### A screen of films that contain selenium for a given electron affinity

Which of 13 films that contain selenium has an electron affinity of 3.76 eV, within 0.10 eV? We calculate the electron affinity for one candidate at a time, with r2SCAN in VASP. Before these calculations, all structures had been relaxed with PBE.

We already have the band gap for all candidates from earlier calculations. They are listed below.

| candidate | crystal structure | film | band gap (eV) |
|---|---|---|---|
| Ge2SnTeSe2(11-20) | P3m1 | 4.2 Å | 1.2 |
| Hf2SeO3(100) | – | 10 Å, Se at the surface | 1.2 |
| Bi2SeO2(101) | I4/mmm | 3.7 Å | 1.9 |
| Cd3Se2S(100) | Imm2 | 4.3 Å | 2.3 |
| Bi2Se3(100) | Pnma | 17.5 Å | 1.2 |
| HgCdSe2(11-20) | P3m1 | 4.4 Å | 2.0 |
| Pb6SeS5(010) | C2/m | 19.2 Å | 0.5 |
| BiSbSe3(100) | Pnma | 5.8 Å | 1.2 |
| HfPtSe2S2(110) | Imm2 | 15.8 Å | 0.4 |
| Si4SeO7(110) | – | 12 Å, Se at the surface | 3.1 |
| BaSe(110) | rock salt | 9.4 Å | 2.3 |
| KNaSe(100) | Pnma | 8.1 Å | 2.1 |
| Si2SeO3(0001) | – | 7 Å, Se at the surface | 2.8 |

We choose the next candidate with a rule from earlier results. For films that contain selenium, the electron affinity is mostly smaller when the band gap is larger.

The first candidate is Si2SeO3(0001). Its electron affinity comes out as 3.95 eV.

The result is too high. A crystal with a larger band gap should help. We choose Si4SeO7(110), at 3.1 eV, and get 3.75 eV.

This crystal meets the target of 3.76 eV. The search ends after two runs.